Finding the biaxial strain in its plane that gives GeSnSb4Te8 (single layer) a chosen band gap

Runs with HSE06 in VASP are used to find the biaxial strain in its plane that brings the band gap of GeSnSb4Te8 (single layer) to 0.776 eV, within 0.010 eV. All structures had first been relaxed, using PBEsol. Calculations are available only at 0, +1, +2 and +4 %.

At +4 %, the first run gives 0.474 eV.

Too low at the end of the range: the first run leaves only one side to search. Running +1 % next gives 0.686 eV.

A linear estimate from the last two runs puts the target near −0.3 %. The closest available setting is 0 %, which gives 0.770 eV.

That is close enough to 0.776 eV. The search needed three runs in all.

All runs described above are collected here in order.

```
strain (%)  band gap (eV)
4                   0.474
1                   0.686
0                   0.770
```